# A search of crystals that contain aluminium by band gap

There are 10 crystals that contain aluminium to choose from. The target is a band gap of 3.13 eV, with a tolerance of 0.10 eV. The candidates are calculated one after another with PBE in VASP 6.6.1.

Earlier calculations provide the volume per atom of all candidates. These values are listed below.

| candidate | volume per atom (Å³) |
|---|---|
| K2ZrAlBO6 (R3m) | 14.6 |
| TiTa2Al9 (Fmmm) | 15.9 |
| Al3InO6 (R3) | 9.7 |
| Al12Sb2AsP9 (Cm) | 22.5 |
| AlInN2O8 (C2) | 11.7 |
| Ba2VAlO6 (P4/mmm) | 12.5 |
| Li6AlIn5 (P3m1) | 19.6 |
| Al3NiRhIr (P4mm) | 13.1 |
| Al4AuPd (R-3m) | 18.0 |
| LaTiAlPbO6 (F-43m) | 11.8 |

Earlier results for crystals that contain aluminium show a trend. Those with a larger volume per atom mostly have a smaller band gap. We use this to guide the choice.

I started with Ba2VAlO6. The calculation gives 0.00 eV. The result falls short of the target. The next crystal needs a smaller volume per atom. Al3InO6 fits this with 9.7 Å³. Its result is 3.51 eV. This is too high. The next choice is AlInN2O8, which has a larger volume per atom of 11.7 Å³. Its result is 3.11 eV. The result lies within the tolerance. This crystal is the answer, found after three runs.